**Search over share of In replaced by Al for a target lattice parameter c of GaInAs2 (P3m1)**

For GaInAs2 (P3m1), the share of In replaced by Al is sought at which the lattice parameter c equals 6.76 Å to within 0.02 Å. The runs were made in UPET with PET-OMAD-S+D3(BJ). The runs are limited to 0, 33.3, 66.7 and 100 %, and no other settings can be calculated.

A first run was made at 100 %, giving 6.53 Å. The first run used an extreme setting and gave too low a value. The search can therefore proceed in one direction only, and 33.3 % is selected next. The result is 6.70 Å. A linear estimate from the last two runs places the target near 10 %. The closest available setting is 0 %, where 6.79 Å was obtained. With 0 %, the closest result of 6.79 Å is obtained, but it is not within the tolerance. The target of 6.76 Å is enclosed by the results for the neighbouring settings 0 % and 33.3 %. If a straight line is drawn between these two results, the target is reached at about 11 %.